Finding the pressure that gives CdHgTeS (R3m) a target lattice parameter c

We determine the pressure at which CdHgTeS (R3m) has a lattice parameter c of 21.4233 Å. The tolerance is 0.0090 Å. Calculations use r2SCAN as implemented in the unnamed plane-wave code. Calculations are available only at 0, 0.5, 1 and 1.5 GPa.

At 1 GPa, the first calculation yields 21.4886 Å. The current result is too high. It is known that pressure usually shortens the lattice parameters. This points to 1.5 GPa, which yields 21.4282 Å. This is within the tolerance, so no further run is needed.